Target: a mean nearest-neighbour distance of 1.5069 Å for NaN3 (R-3m), within 0.0030 Å. Variable: pressure. Method: PBEsol in SIESTA 5.4.2. Only the following settings are available: 0, 3, 6 and 9 GPa.

A first calculation at 0 GPa yields 1.5297 Å. Because pressure usually brings the atoms closer together and the current value is too high, the next setting to try is 6 GPa. This yields 1.4900 Å. A straight line through the last two runs reaches the target at about 3.4 GPa. The nearest available setting is 3 GPa. It gives 1.5060 Å. That meets the tolerance, and the search stops after three runs.